**Selecting from crystals that contain silicon by band gap**

Using HSE03 in VASP 6.6.1, we calculate the band gap of 10 crystals that contain silicon one at a time until one comes to 4.3 eV, within 0.2 eV. We take the structures as relaxed with r2SCAN, a separate method from the one behind the tabulated values. For each candidate the mean atomic mass is known in advance, as shown in the following table.

| candidate | structure | mean atomic mass (u) |
|---|---|---|
| Si2SnO6 | C2 | 30.1 |
| HfSi2SnO8 | Immm | 40.1 |
| Si2CO6 | C2 | 18.2 |
| SiGeSn2O8 | Imm2 | 38.8 |
| SiGe7 | Cmm2 | 67.1 |
| SiC | P6_3mc | 20.0 |
| ZrHfSi2O8 | Immm | 37.8 |
| TiSiO4 | Cmmm | 23.3 |
| SiGeO4 | C222_1 | 27.5 |
| NbSi2 | I4/mmm | 49.7 |

In earlier results for crystals that contain silicon, candidates with a higher mean atomic mass have mostly had a smaller band gap, which points the search in a useful direction.

The first candidate is Si2CO6, with a band gap of 8.1 eV.

To bring the value down, we pick HfSi2SnO8, whose mean atomic mass of 40.1 u is higher. This yields 4.2 eV.

This is the crystal we were looking for, and the search ends here.